Task: find the pressure at which MoP (WC type) has a c-axis phonon-limited resistivity at 300 K of 7.62 μΩ cm (tolerance 0.08 μΩ cm). Calculations are run with PBEsol in the unnamed code. Calculations can be carried out at 0, 4, 8 and 16 GPa and at no other settings.

A first run at 4 GPa gives 7.85 μΩ cm.

Too high, but one run does not show which way to go. At 0 GPa, 8.30 μΩ cm is obtained.

Moving the other way, to 8 GPa, a value of 7.46 μΩ cm is obtained.

The results for the neighbouring settings 4 GPa and 8 GPa enclose the target of 7.62 μΩ cm, but neither lies within the tolerance, so no suitable setting was found. The nearer of the two is 8 GPa, which gave 7.46 μΩ cm. Interpolating linearly, the target is reached at about 6.4 GPa.